For 13 crystals of three elements, PBEsol calculations in VASP determine the longitudinal speed of sound one crystal at a time until one matches 3.65 km/s within 0.10 km/s. Earlier calculations supply these values of the volume per atom for the candidates:

| candidate | volume per atom (Å³) |
|---|---|
| Si3GeC4 (P-43m) | 10.7 |
| SrCa2Se3 (P-3m1) | 26.8 |
| LiAuSn (P6_3/mmc) | 18.9 |
| Nb6SnSb (Pm-3) | 18.0 |
| AlGa3Sb4 (P-4m2) | 28.8 |
| TiTaCu (P4/nmm) | 15.2 |
| Ga2BSb3 (P3m1) | 24.9 |
| Cd2TeS (P-4m2) | 29.3 |
| NaZnAs (P4/nmm) | 20.0 |
| Cs2MoCl6 (Fm-3m) | 29.3 |
| Al2RhRu (Heusler) | 13.1 |
| AlInS2 (C2/c) | 23.2 |
| LiZnP (half-Heusler) | 15.2 |

This trend holds for crystals of three elements in earlier results: as the volume per atom gets larger, the longitudinal speed of sound mostly gets lower. It guides which candidate comes next. We start with Si3GeC4, whose longitudinal speed of sound comes out as 10.62 km/s. That is too high, so the next candidate has a larger volume per atom: Cd2TeS, at 29.3 Å³. It gives 3.58 km/s. With this result inside the tolerance, the search is complete.